We had 10 crystals of space group P2/m and wanted one with a maximum zone-centre phonon frequency without LO shift of 993 cm⁻¹, give or take 20 cm⁻¹. Each candidate took its own PET-OMat-S calculation in UPET, one after the other. Earlier calculations had already given us the mean nearest-neighbour distance of all the candidates. They are listed here.

```
candidate,mean nearest-neighbour distance (Å)
CoNi2Pt3,2.64
BaCaMg4P4,2.70
Co2AgPd,2.69
Sr3Mg3N4,2.20
Ti2CoRuSi8,2.43
W3MoSi8,2.61
NaScZn4As4,2.58
In2Au3Pd2Ge3,2.71
WTeO6,1.92
Pb6TeSe2S3,3.07
```

Among crystals of space group P2/m, earlier results showed a larger mean nearest-neighbour distance mostly going with a lower maximum zone-centre phonon frequency without LO shift, and that guided which candidate we picked.

The first candidate was Co2AgPd, and its maximum zone-centre phonon frequency without LO shift came out as 256 cm⁻¹. The value was too low. Next came WTeO6, a crystal with a smaller mean nearest-neighbour distance (1.92 Å), and it gave 993 cm⁻¹. This was the crystal we wanted, so we stopped there.